Among 9 crystals of space group Cmmm, one with a shear modulus of 82 GPa is sought. The tolerance is 2 GPa. Candidates are calculated one after another with LDA in GPAW. Earlier calculations give the mean nearest-neighbour distance for every candidate. They are listed below.

| candidate | mean nearest-neighbour distance (Å) |
|---|---|
| ZrGeO4 | 1.927 |
| ScZrCo4Si4 | 2.335 |
| TiTaAl6 | 2.672 |
| SrCaRu4P4 | 2.473 |
| GeSnO4 | 1.914 |
| HfGeO4 | 1.925 |
| Li5Mg3 | 2.890 |
| SrCaFe4As4 | 2.441 |
| TiSiO4 | 1.816 |

Within crystals of space group Cmmm, the shear modulus is mostly lower where the mean nearest-neighbour distance is larger. This rule from earlier results directs the search.

The first candidate is TiSiO4. Its shear modulus comes out as 153 GPa. The target is lower than this. A larger mean nearest-neighbour distance is needed. SrCaRu4P4, with 2.473 Å, yields 83 GPa. This value is close enough to the target. No further crystal is checked.